Which of 11 crystals of space group I-4 has an effective electron mass of 0.35 mₑ, to within 0.08 mₑ? The effective electron mass is calculated with PBEsol in VASP 6.6.1, one candidate at a time. We begin with the minimum direct gap of each candidate, known from previous calculations and set out below.

```json
[
  {"candidate": "SiPbO4", "minimum direct gap (eV)": 2.313},
  {"candidate": "SrCaGaSbO6", "minimum direct gap (eV)": 1.905},
  {"candidate": "YV2BiO8", "minimum direct gap (eV)": 2.445},
  {"candidate": "AlGaCdSe4", "minimum direct gap (eV)": 1.776},
  {"candidate": "MgAg2SiSe4", "minimum direct gap (eV)": 1.073},
  {"candidate": "LiGeBO4", "minimum direct gap (eV)": 4.974},
  {"candidate": "YV2AlO8", "minimum direct gap (eV)": 2.061},
  {"candidate": "GaIn2BAs4", "minimum direct gap (eV)": 0.439},
  {"candidate": "Zr2TiGeO8", "minimum direct gap (eV)": 3.429},
  {"candidate": "SiSnS4", "minimum direct gap (eV)": 2.218},
  {"candidate": "Sc2AlGaN4", "minimum direct gap (eV)": 2.810}
]
```

For crystals of space group I-4, earlier results indicate that the effective electron mass is mostly larger where the minimum direct gap is larger. We let this steer the search.

Take GaIn2BAs4 first. Its calculated effective electron mass is 0.03 mₑ. That is too low, so we turn to a crystal with a larger minimum direct gap: MgAg2SiSe4, whose minimum direct gap is 1.073 eV. It gives 0.13 mₑ. A linear estimate from the last two results points to a minimum direct gap of roughly 2.468 eV. Among those not yet tried, YV2BiO8 lies nearest with 2.445 eV, and we obtain 2.17 mₑ. The result is above the target. The next candidate should have a smaller minimum direct gap, and SrCaGaSbO6, at 1.905 eV, gives 0.33 mₑ. With this result we have found the crystal sought, and the search ends.